Among 13 crystals that contain zinc, the search is for a crystal with a band gap of 1.460 eV, within 0.060 eV, and the candidates are taken one by one and calculated with PBEsol using VASP.

Each candidate's mean atomic mass is available beforehand and is given in the following table.

```
candidate     structure  mean atomic mass (u)
MnZnO3              R32                    34
Zn2AlAuTe4        I-42m                   108
Zn6Te5Se           Cmmm                    92
ZnPdF6              R-3                    36
ZrZn3        Cu3Au type                    72
ZnSe             P6_3mc                    72
Zn4CdAu2Pt         R-3m                   120
MgZnAsF            P3m1                    46
Sr2Zn3As2O2      I4/mmm                    61
Zn3TeS2           I-4m2                    65
MgZnMo2O8            P2                    34
Zn2Cd5S7            R3m                    66
ZnAlInSe4           I-4                    75
```

Earlier results for crystals that contain zinc show that those with a higher mean atomic mass mostly have a smaller band gap, and this trend guides the choice of candidates.

The first crystal calculated is Zn2AlAuTe4, which gives 0.736 eV.

This falls short of the target, and the search therefore turns to a crystal with a lower mean atomic mass, namely ZnAlInSe4 (75 u). Its result is 1.446 eV.

This is accordingly the crystal that the search set out to find.